To find the biaxial strain in the (0001) plane that gives W4SeS7 (R3m) a mean nearest-neighbour distance of 2.4247 Å (within 0.0006 Å), we ran a series of SevenNet-l3i5+D3(BJ) calculations in SevenNet 0.13.0. Only the settings -1, -0.5, 0, +0.5 and +1 % can be used here, so any value in between has to be judged from these runs.

Starting at 0 %, we obtain 2.4180 Å. The current value is too low, and stretching a crystal usually moves its atoms apart. This points to +0.5 % as the next setting. The run gives 2.4211 Å. The last two runs suggest, by a straight line, a setting of about +1.08 %. At +1 %, the closest available, the result is 2.4243 Å. This falls inside the tolerance, so no further runs are needed. In total the search took three runs.